The goal here is to find, among 16 crystals of two elements, a crystal with a density of 5.3 g/cm³, within 0.5 g/cm³. Each candidate is calculated separately with SevenNet-0 in SevenNet 0.13.0. Before the search begins, the mean atomic mass is known for every candidate. The table lists these values.

| candidate | mean atomic mass (u) |
|---|---|
| YB2 (P6/mmm) | 36.8 |
| TaAs (I4_1md) | 127.9 |
| BeTe (zinc blende) | 68.3 |
| Ti3Mo2 (R-3m) | 67.1 |
| WSn2 (P6_222) | 140.4 |
| V3W (Fm-3m) | 84.2 |
| CuIr2 (fluorite) | 149.3 |
| Pt4Ru (I4/mmm) | 176.3 |
| MgB2 (P6/mmm) | 15.3 |
| AuSn4 (Ccce) | 134.4 |
| LaCu5 (P6/mmm) | 76.1 |
| FeNi3 (Pmmm) | 58.0 |
| Mn3Al (P6_3/mmc) | 47.9 |
| GeS2 (I-42d) | 45.6 |
| CrSb2 (Pnn2) | 98.5 |
| TiZn3 (Cu3Au type) | 61.0 |

The choice of candidate is guided by earlier results for crystals of two elements, in which a higher mean atomic mass mostly came with a higher density.

The search starts with CuIr2, which gives 16.2 g/cm³. The value lies above the target. We therefore choose a crystal with a lower mean atomic mass, namely YB2 (36.8 u), which gives 5.0 g/cm³. YB2 gives 5.0 g/cm³, close enough to 5.3 g/cm³, and the search is complete.